Share of Cl replaced by Br as a control on the lattice parameter a of KCl (CsCl type)

Using PBEsol in VASP, we searched for the share of Cl replaced by Br giving a lattice parameter a of 3.863 Å for KCl (CsCl type), to within 0.009 Å. Runs were possible only at 0, 25, 50, 75 and 100 %.

The search began at 0 %, with a result of 3.740 Å.

Because the first run, at an extreme setting, already gave a value that was too low, the search could only move in one direction. 50 % came next and gave 3.845 Å.

The last step went the right way but not far enough, so the next run was at 75 %. It gave 3.892 Å.

No available setting reached the target of 3.863 Å within the tolerance. It lay between the results for the neighbouring settings 50 % and 75 %, of which 50 % was closer at 3.845 Å. Drawing a straight line between the two gave about 60 %.